**A target band gap among crystals that contain magnesium**

Which of 9 crystals that contain magnesium has a band gap of 0.75 eV, within 0.10 eV? We calculate the band gap for one candidate at a time, with HSE06 in the unnamed code.

The table gives the known mean atomic mass of each candidate.

\begin{tabular}{lr}
\hline
candidate & mean atomic mass (u) \\
\hline
MgInAgSe3 (Cm) & 81 \\
Mg6TeSe5 (C2/m) & 56 \\
MgTe (rock salt) & 76 \\
Mg4VO5 (I4/m) & 23 \\
MgCN2 (R-3m) & 16 \\
MgSe (zinc blende) & 52 \\
MgPb2SeS2 (P-3m1) & 97 \\
SrMg2As2 (P-3m1) & 57 \\
Mg2GeSnSe6 (R3) & 71 \\
\hline
\end{tabular}

Earlier data on crystals that contain magnesium show a trend. Those with a higher mean atomic mass mostly have a smaller band gap. We let this trend guide the search. MgTe goes first. It gives 1.08 eV. Too high. MgInAgSe3 has a higher mean atomic mass, 81 u. Its result is 1.19 eV. MgInAgSe3 breaks the rule of thumb. Its result moves away from the target. The mean atomic mass alone does not decide. We continue. We need a lower value, so we move to a higher mean atomic mass. MgPb2SeS2 has 97 u and gives 0.81 eV. This is within the tolerance of the target, and the search stops after three runs.